The question in this section is which of 12 crystals that contain aluminium has a maximum zone-centre phonon frequency without LO shift of 658 cm⁻¹, to within 20 cm⁻¹. The maximum zone-centre phonon frequency without LO shift was calculated one candidate at a time with PET-OMat-S in UPET.

Below is a table of the candidates with their mean atomic mass, which is already known.

\begin{tabular}{lr}
\hline
candidate & mean atomic mass (u) \\
\hline
TaAl10Fe (P312) & 42.2 \\
Al3Ga2As4N (I-4m2) & 53.4 \\
Al2Ga3In3P8 (P3m1) & 53.5 \\
Al2PN (Pmn2\_1) & 24.7 \\
Al5Co4Au (Cm) & 56.8 \\
Na2Al2SiGe (P4mm) & 33.4 \\
Sc7AlN8 (R-3m) & 28.4 \\
AlCdSbS (R3m) & 73.3 \\
Al2Cu2Te3S (C2) & 74.5 \\
Ta3Al4C6 (R-3m) & 55.6 \\
KAlC2O6 (R-3) & 18.6 \\
Al3AsSe3 (R3m) & 56.1 \\
\hline
\end{tabular}

Previous results indicate that, for crystals that contain aluminium, those with a higher mean atomic mass tend to have a lower maximum zone-centre phonon frequency without LO shift. I used this to select the candidates.

The first candidate is Al2Ga3In3P8, and its maximum zone-centre phonon frequency without LO shift comes out as 438 cm⁻¹. As this is too low, a crystal with a lower mean atomic mass was needed, and TaAl10Fe, at 42.2 u, gives 394 cm⁻¹. Contrary to the rule of thumb, TaAl10Fe is further from the target, so other factors besides the mean atomic mass must play a part. The search continues. Since the result is too low, I moved to Sc7AlN8, whose mean atomic mass is lower at 28.4 u, and this gives 659 cm⁻¹. This lies close enough to the target of 658 cm⁻¹, so the search ended with this crystal after three runs.